The aim is to find the strain along [001] under uniaxial stress at which the volume per atom of Ti5V3Si8 (Cmmm) equals 13.747 Å³, within a tolerance of 0.004 Å³. The calculations use PBEsol in SIESTA 5.4.2. The set of settings at which calculations were possible is limited to 0, +1, +2 and +3 %.

The search begins at 0 %, where the value obtained is 13.664 Å³. Given that the present result is too low, and given that stretching a crystal usually gives it more volume, the appropriate next setting is +1 %. It gives 13.693 Å³.

On a linear estimate from the last two points, the target should be reached at roughly +2.9 %. At +3 %, the nearest setting available, the calculation gives 13.744 Å³. With this result inside the tolerance, the search is complete after three runs.